Setting the volume per atom of Ga2SbAs (P3m1) by varying the share of Ga replaced by Al

At which share of Ga replaced by Al does the volume per atom of Ga2SbAs (P3m1) reach 25.144 Å³, within 0.010 Å³? Runs with LDA in CP2K 2026.2 answer this. The available settings are 0, 12.5, 50, 75 and 100 %. No other setting can be run.

At 12.5 %, the first calculation gives 25.056 Å³. The value is too low. One run gives no direction, so the next run is at 0 %, giving 24.994 Å³. The step took the result further from the target, so the search turns to 75 %. It gives 25.210 Å³. By a straight line through the last two runs, the target lies at about 52 %. Taking the nearest setting, 50 %, the result is 25.146 Å³. Since the result is within the tolerance, the search ends.